The strain along [100] under uniaxial stress at which CdSbS2Br (C2/m) attains a specified mean nearest-neighbour distance

The aim is to find the strain along [100] under uniaxial stress at which CdSbS2Br (C2/m) attains a mean nearest-neighbour distance of 2.6053 Å (tolerance 0.0006 Å). Calculations with r2SCAN in the unnamed code are used to answer this. The admissible settings are limited to -3, -1.5, 0, +1.5 and +3 %.

Starting at 0 %, the value obtained is 2.6015 Å. A second run is needed to find the direction, the first value being too low. It is made at -1.5 % and gives 2.6049 Å. The value is sufficiently close to the target of 2.6053 Å, and the search is complete after two runs.